Among 11 crystals that contain gallium, you look for a band gap of 0.744 eV, with a tolerance of 0.100 eV. The calculations run one by one in GPAW with LDA. A separate PBEsol relaxation fixed the crystal structures before this step. Here is the known mean atomic mass of each candidate.

| candidate | structure | mean atomic mass (u) |
|---|---|---|
| GaP | wurtzite | 50.35 |
| Sc3GaO6 | R3 | 30.06 |
| GaInSbP | R3m | 84.32 |
| Ga3SbN4 | P-43m | 48.37 |
| GaAl3As4 | P3m1 | 56.29 |
| RbGaTeSe | Fmmm | 90.44 |
| Ga2SbAs | Pmm2 | 84.03 |
| GaP | zinc blende | 50.35 |
| Ga5Sb2AsP2 | Cm | 72.90 |
| ScGa4InN6 | Cm | 43.56 |
| TaGaO4 | P2/c | 52.44 |

We pick candidates with a simple rule that holds for crystals that contain gallium: a higher mean atomic mass usually comes with a smaller band gap.

1. Sc3GaO6 comes first, with a band gap of 4.227 eV.
2. To bring the value down, you take Ga2SbAs, with a higher mean atomic mass (84.03 u), and obtain 0.000 eV.
3. A straight line through the last two results puts the target at a mean atomic mass of about 74.53 u. Of the candidates left, Ga5Sb2AsP2 comes nearest with 72.90 u, and it gives 0.257 eV.
4. A linear estimate from the last two results points to a mean atomic mass near 51.81 u. The closest remaining candidate is TaGaO4 (52.44 u), which yields 3.390 eV.
5. That is too high, so the next candidate has a higher mean atomic mass: GaAl3As4, with 56.29 u. It gives 0.995 eV.

None of the untried candidates has a mean atomic mass between 56.29 u and 72.90 u, the range that the results and the search rule point to. The search therefore ends without a match after five runs. The closest value comes from GaAl3As4: 0.995 eV.